### How the biaxial strain in the (001) plane controls the density of AgW4 (Fmmm)

Our question concerns AgW4 (Fmmm): what biaxial strain in the (001) plane brings its density to 16.78 g/cm³, give or take 0.04 g/cm³? To find out, we run PBE calculations in VASP. Only -1.2, 0, +1.2 and +2.4 % are available as settings for the runs, and any answer must be chosen from among them.

A first run at 0 % gives a value of 17.03 g/cm³.

Since the value is too high and stretching a crystal usually lowers its density, there is no need to test settings on the other side. The next run, at +1.2 %, produces 16.79 g/cm³.

This meets the target of 16.78 g/cm³ within the tolerance, and the search is complete.